This search looked for the share of Zr replaced by Ti that brought the volume per atom of ZrO2 (P4_2/nmc) to 10.55 Å³, within 0.06 Å³, using PBE calculations in GPAW. Runs were possible only at 0, 25, 50, 75 and 100 %.

The starting point was 100 %, where the value came out as 10.20 Å³. Starting from an extreme setting gave a value that was too low. With every remaining setting on one side, 75 % was tried next, and the result was 10.53 Å³. The result matched the target of 10.55 Å³ within the tolerance, and no further runs were made.